The task is to find, among 11 crystals of space group P4/mmm, a crystal with a formation energy of -0.2304 eV/atom, give or take 0.0500 eV/atom. Calculations with LDA, carried out in GPAW 26.7.0, are made for one candidate after another. Before the search begins, it helps to recall the mean nearest-neighbour distance of each candidate, which earlier calculations have already provided. These values are given in the following table.

\begin{tabular}{lr}
\hline
candidate & mean nearest-neighbour distance (Å) \\
\hline
CoPtSi4 & 2.3322 \\
Hg2Pd & 2.7367 \\
CoNiSi2 & 2.3785 \\
LaPdPb2 & 3.2328 \\
TiAl5Co & 2.4887 \\
TiAl5Cu & 2.5314 \\
Ba2HfNbO6 & 2.1919 \\
MnNi6Sn & 2.4518 \\
ZrTaCN & 2.2255 \\
NbIr & 2.7636 \\
Ti2TaCo3 & 2.4816 \\
\hline
\end{tabular}

In earlier results for crystals of space group P4/mmm, a larger mean nearest-neighbour distance has mostly been accompanied by a higher formation energy. We use this trend to decide which of the candidates to examine.

The search begins with ZrTaCN, which yields -1.3757 eV/atom. That result is too low, so a crystal with a larger mean nearest-neighbour distance comes next: TiAl5Cu, whose mean nearest-neighbour distance is 2.5314 Å. It gives -0.2415 eV/atom. This is within the tolerance around the target of -0.2304 eV/atom, so the crystal sought has been found.